## Searching among crystals that contain chlorine for a wanted shear modulus

I tried to identify which of 14 crystals that contain chlorine has a shear modulus matching 28.63 GPa within 0.90 GPa. For this I ran PET-OMAD-S calculations in UPET 0.3.1, one candidate at a time. For each candidate, the volume per atom is known from earlier calculations, as shown in the following table.

\begin{tabular}{lrr}
\hline
candidate & structure & volume per atom (Å³) \\
\hline
Na4HCl3 & Pm-3m & 20.90 \\
Li4AgCl5 & R-3m & 17.10 \\
Rb3KCl4 & Pm-3m & 34.00 \\
Mg2CdBiCl3 & P4/mmm & 25.17 \\
InCl & Cmcm & 27.70 \\
Zn2Ge2N3Cl3 & R3 & 14.42 \\
Sr5Br8Cl2 & P4/n & 29.79 \\
Mg2CdAsCl3 & P4/mmm & 21.86 \\
K5Br2Cl3 & R-3m & 32.23 \\
Cs2TeBr3Cl3 & Fmm2 & 33.87 \\
Tl2BrCl & Imma & 33.45 \\
Cs3KPd2Cl8 & Fmmm & 34.16 \\
Ag5Br2Cl3 & Immm & 21.25 \\
CsCl & rock salt & 40.87 \\
\hline
\end{tabular}

Earlier results for crystals that contain chlorine show that those with a larger volume per atom mostly have a lower shear modulus. I used this to guide my choice.

1. My first calculation was for Rb3KCl4, with a result of 8.70 GPa.
2. Because the result was too low, I looked for a smaller volume per atom and chose Li4AgCl5 at 17.10 Å³. I got 17.56 GPa.
3. The value was too low. I therefore picked Zn2Ge2N3Cl3, with a smaller volume per atom of 14.42 Å³, and got 33.87 GPa.

In the end, the search gave no crystal in the range I needed. My results and the search rule placed the wanted volume per atom between 14.42 Å³ and 17.10 Å³, and none of the candidates still open to me has a value there. The nearest result I obtained belongs to Zn2Ge2N3Cl3, with 33.87 GPa.